Task: find the biaxial strain in the (10-10) plane at which the mean nearest-neighbour distance of Be (hcp) reaches 2.180 Å, within 0.003 Å. Calculations with PBEsol in Quantum ESPRESSO. Runs are available only at -1.5, -0.75, 0, +0.75 and +1.5 %.

The first calculation, at 0 %, gives 2.206 Å. −0.75 % was chosen next because stretching a crystal usually moves its atoms apart and the value so far is too high. It gives 2.192 Å. A line through the last two results gives about −1.39 %. Nearest setting is −1.5 %, result 2.179 Å. The result is close enough to 2.180 Å. Search ends.

All runs described above, in the order they were made:

| strain (%) | mean nearest-neighbour distance (Å) |
|---|---|
| 0 | 2.206 |
| −0.75 | 2.192 |
| −1.5 | 2.179 |